Our aim is to find the strain along [001] under uniaxial stress at which Sr2TiNbO6 (P4/mmm) has a uniaxial stress of -5.00 GPa, within 0.40 GPa. To this end we carry out a series of MACE-MPA-0 calculations in MACE. We should keep in mind that runs are possible only at -1.6, -0.8, +0.8 and +1.6 %.

The first run, at +0.8 %, gives 2.07 GPa. We know that more stretching needs more tensile stress. With the current value too high, this points us toward -1.6 %, and the run there gives -4.75 GPa. That falls within the tolerance, so no further runs are needed, and the search is complete after two runs.